This section searches 9 crystals that contain cadmium for one with a minimum optical phonon frequency of 103 cm⁻¹ within 2 cm⁻¹. Each candidate's minimum optical phonon frequency is calculated in turn with PBE, using VASP 6.6.1. The volume per atom of each candidate is known from earlier calculations and is listed below.

| candidate | structure | volume per atom (Å³) |
|---|---|---|
| ZrCdSeC | P3m1 | 23.412 |
| Zn2CdTe3 | Cmc2_1 | 31.605 |
| HfCdSbN | P3m1 | 25.158 |
| MgZn2CdSe4 | P-42m | 25.887 |
| ZnCdHgTe3 | Imm2 | 34.099 |
| CdSiO3 | R-3c | 9.533 |
| Mg3Cd3SeS5 | P3m1 | 25.193 |
| Y4CdAs4S | R3m | 32.572 |
| ZnCd3Se4 | P-43m | 28.208 |

In earlier work on crystals that contain cadmium, those with a larger volume per atom were mostly found to have a lower minimum optical phonon frequency. Candidates are picked with this in mind. Zn2CdTe3 is taken first, and its minimum optical phonon frequency is 33 cm⁻¹. The value falls short of the target, so the next candidate should have a smaller volume per atom. CdSiO3, at 9.533 Å³, gives 103 cm⁻¹. With this the search is complete after two runs: this is the crystal required.